Locating a desired minimum direct gap among crystals of space group Pm-3m

Among 10 crystals of space group Pm-3m, we searched for one with a minimum direct gap of 1.3 eV, within 0.1 eV, calculating the minimum direct gap with PBEsol in GPAW for one candidate at a time.

The following table lists the candidates together with their volume per atom, taken from earlier calculations.

| candidate | volume per atom (Å³) |
|---|---|
| Zr3TiO8 | 10.37 |
| Sr3SbAs | 38.32 |
| MgZn3O4 | 9.63 |
| CsRb3H4 | 27.18 |
| Ca3BiN | 22.85 |
| Ba3SnS4 | 30.21 |
| Ba4Se3O | 32.66 |
| K3TeF | 28.34 |
| Mg3NF3 | 10.63 |
| Zr3SnO8 | 10.82 |

For crystals of space group Pm-3m, earlier results indicated that the minimum direct gap was mostly smaller when the volume per atom was larger. The choice of candidates followed this trend.

The search started with Sr3SbAs and obtained 0.1 eV. The result fell short of the target, so a candidate with a smaller volume per atom was calculated next. For CsRb3H4, with 27.18 Å³, the result was 2.2 eV. A straight line through the last two results placed the target at a volume per atom of about 31.95 Å³. Of the remaining candidates, Ba4Se3O came closest, with 32.66 Å³, and gave 1.3 eV. This crystal was accordingly the one sought, and no further candidates were examined after three runs.